Finding the biaxial strain in the (001) plane at which FeNi3 (Cu3Au type) reaches a target volume per atom

We sought the biaxial strain in the (001) plane at which the volume per atom of FeNi3 (Cu3Au type) reaches 10.433 Å³, within 0.030 Å³, using PET-OMat-S calculations in UPET 0.3.1. Only the settings -4.5, -3, -1.5 and 0 % are accessible in the present set of runs.

Starting from -1.5 %, we obtain 10.832 Å³. At this stage the result was too high. It is known that stretching a crystal usually gives it more volume, so -3 % was chosen next, giving 10.617 Å³. Linear estimation from the last two results places the target near -4.3 %, so we ran -4.5 %, which yields 10.423 Å³. The result agrees with the target of 10.433 Å³ within the tolerance, so the search stopped here.